The aim was to identify, among 10 cadmium vacancies in crystals that contain sulfur, a crystal whose defect formation energy is 3.46 eV to within 0.04 eV, with each candidate calculated in turn by SevenNet-0 in SevenNet 0.13.0.

The maximum shift of a host atom of each candidate is known from earlier calculations and is listed in the following table.

```
candidate   crystal structure                                               defect  max. shift of a host atom (Å)
Cd3TeSeS                 P3m1  Cd vacancy (next to 1 S and 3 Te), cell of 23 atoms                           0.35
CdS                  wurtzite                         Cd vacancy, cell of 35 atoms                           0.14
Cd2HgSeS2                P3m1  Cd vacancy (next to 1 S and 3 Se), cell of 23 atoms                           0.29
MgZn2Cd3S6                 Cm           Cd vacancy (site 3 of 3), cell of 23 atoms                           0.24
Zn3Cd2Se4S                R3m          Cd vacancy (next to 4 Se), cell of 29 atoms                           0.34
Zn2Cd2HgS5                R3m           Cd vacancy (site 2 of 2), cell of 29 atoms                           0.25
ZnCd5Se3S3               P3m1           Cd vacancy (site 2 of 5), cell of 35 atoms                           0.31
ZnCdSeS                  P3m1           Cd vacancy (site 1 of 3), cell of 35 atoms                           0.37
Zn6Cd2SeS7               P3m1  Cd vacancy (next to 3 S and 1 Se), cell of 47 atoms                           0.31
CdHgS2                    R3m                         Cd vacancy, cell of 27 atoms                           0.24
```

The choice among the candidates is guided by earlier results for cadmium vacancies in crystals that contain sulfur, in which a larger maximum shift of a host atom mostly came with a lower defect formation energy.

The search starts with the Cd vacancy in Zn3Cd2Se4S, which yields a defect formation energy of 2.26 eV.

With the result below the target, we turned to the Cd vacancy in CdS, whose maximum shift of a host atom of 0.14 Å is smaller, and found 3.43 eV.

This crystal is therefore the one that was looked for, and the search ends after two runs.